# Determination of the isotropic strain that gives TiC (rock salt) a specified pressure

For TiC (rock salt), the isotropic strain is sought at which the pressure equals -17.8 GPa within a tolerance of 3.0 GPa. The pressure is calculated with PBE using the unnamed plane-wave code. Calculations are available only at -5.76, -1.24, +1.33, +1.45 and +5.04 %.

A first calculation at +1.45 % yields -9.9 GPa. Because compressing the lattice raises the pressure, a value that is too high points to +5.04 % as the next setting. This run gives -27.3 GPa. The target of -17.8 GPa lies between the results for +1.45 % and +5.04 %, which are neighbouring settings, but neither result is within the tolerance. The closer of the two is +1.45 %, with -9.9 GPa. Linear interpolation between the two results reaches the target at about +3.08 %.